## Search for a wanted surface energy among films that contain aluminium

The goal is a surface energy of 1.809 J/m², within 0.030 J/m², and the candidates are 9 films that contain aluminium. Calculations with EAM in LAMMPS are done for one candidate at a time. Previous calculations provide the mean nearest-neighbour distance for all candidates, summarised here.

```
candidate      crystal structure    film  mean nearest-neighbour distance (Å)
Al3Ni2(0001)               P-3m1  14.7 Å                               2.4305
AlCoAgPt(110)              F-43m   8.6 Å                               2.5755
Al3Co(11-20)                R-3m   4.2 Å                               2.5286
ZrAlCu2(110)             Heusler   6.6 Å                               2.6776
Al2Ni(100)                  C2/m  12.6 Å                               2.5196
AlNi(001)                  P2_13   4.6 Å                               2.3983
Al4Ag(10-11)                R-3m  10.0 Å                               2.7765
TiAl2(100)                  Cmmm  11.8 Å                               2.8098
TiAl4Cu(010)                Amm2   3.9 Å                               2.7303
```

Earlier results for films that contain aluminium show that those with a larger mean nearest-neighbour distance mostly have a lower surface energy. This guides the choice of candidates. We start with AlCoAgPt(110), which gives 0.997 J/m². That is too low. A candidate with a smaller mean nearest-neighbour distance is needed, so AlNi(001) (2.3983 Å) comes next and gives 1.825 J/m². The result lies within the tolerance, which makes this the crystal the search set out to find.